This search looks for a crystal with a shear modulus of 39.09 GPa, within 4.00 GPa, among 9 crystals that contain indium. Each candidate is calculated separately with LAK as implemented in VASP 6.6.1. The volume per atom of each candidate is known from earlier calculations and is listed below.

| candidate | volume per atom (Å³) |
|---|---|
| ScInN2 (P4/mmm) | 12.4 |
| Sc3InN4 (Pm-3m) | 12.0 |
| Al2InAsP2 (P3m1) | 23.6 |
| InP (wurtzite) | 26.7 |
| AlInAs2 (P-4m2) | 26.5 |
| InP (zinc blende) | 26.7 |
| InAs (zinc blende) | 30.0 |
| ScIn3N4 (Pm-3m) | 12.7 |
| InN (zinc blende) | 16.2 |

Earlier results show that for crystals that contain indium the shear modulus is mostly lower when the volume per atom is larger. The choice of candidates follows this trend. Starting with Al2InAsP2, the calculated shear modulus is 45.64 GPa. The result is too high. The next candidate therefore has a larger volume per atom: InP (wurtzite), at 26.7 Å³, which gives 28.91 GPa. A linear estimate from the last two results puts the target near a volume per atom of 24.8 Å³. The nearest remaining candidate is AlInAs2 (26.5 Å³), which yields 37.70 GPa. This meets the target within the tolerance, and the crystal sought is thus identified.